The aim here is to find the biaxial strain in the (001) plane at which WMo2TeO12 (Cm) attains a mean nearest-neighbour distance of 1.8164 Å, to within 0.0007 Å. The answer comes from calculations with PBEsol, run in VASP 6.6.1. Within this study, a crystal can be computed at -1.5, -1, -0.5 and 0 % only.

An initial run is made at 0 %, and it gives 1.8178 Å. It is well established that stretching a crystal usually moves its atoms apart. As the current result was too high, the setting -1 % was the sensible next choice, and it returned 1.8113 Å.

With the target enclosed by the runs at -1 % and 0 %, the search continues at -0.5 % and obtains 1.8145 Å. Between the neighbouring settings -0.5 % and 0 %, the results straddle 1.8164 Å, and neither is close enough to count as a success. Of the two, 0 % comes nearer, giving 1.8178 Å. A linear estimate places the target at roughly -0.21 %.